How I found the pressure for a chosen lattice parameter a in Si7Ge (Cmm2)

I wanted to find the pressure at which Si7Ge (Cmm2) has a lattice parameter a of 3.8514 Å, give or take 0.0030 Å, and used PBE in GPAW 26.7.0 to get there. The only settings I can do runs at are 0, 1.5, 3 and 4.5 GPa.

At 1.5 GPa the first calculation gives 3.8698 Å. The current value is too high. I went to 3 GPa because pressure usually shortens the lattice parameters, and that run returned 3.8514 Å. Since this is within the tolerance, I ended the search here.